Using LAMMPS with EAM, density is calculated candidate by candidate to find which of 13 crystals of space group I4/m reaches 8.609 g/cm³ within 0.500 g/cm³. The table below lists the known mean atomic mass of every candidate.

```
candidate  mean atomic mass (u)
TiAu4                       167
Ni2CuPt12                   168
CoPt4                       168
Ta8Ni3Pt                    152
W4Mo                        166
Pd4W                        122
Al4Ag                        43
TaMo4                       113
AlPt4                       161
Ag4Mo                       105
CoAu4                       169
Fe4Ni                        56
NiAg4                        98
```

Guided by earlier results for crystals of space group I4/m, in which a higher mean atomic mass mostly accompanies a higher density, the search picks candidates accordingly. We begin with AlPt4, obtaining 17.868 g/cm³. Next is Fe4Ni, whose mean atomic mass of 56 u is lower. Its result is 8.025 g/cm³. Next is Ag4Mo, whose mean atomic mass of 105 u is higher. Its result is 10.184 g/cm³. A lower mean atomic mass is needed, and NiAg4 (98 u) is calculated next, returning 10.107 g/cm³. The search concluded without a match. Based on the results obtained and the rule guiding the selection, the desired crystal should have a mean atomic mass between 56 u and 98 u, yet none of the remaining untried candidates falls within this range. The closest computed value, 8.025 g/cm³, was found for Fe4Ni.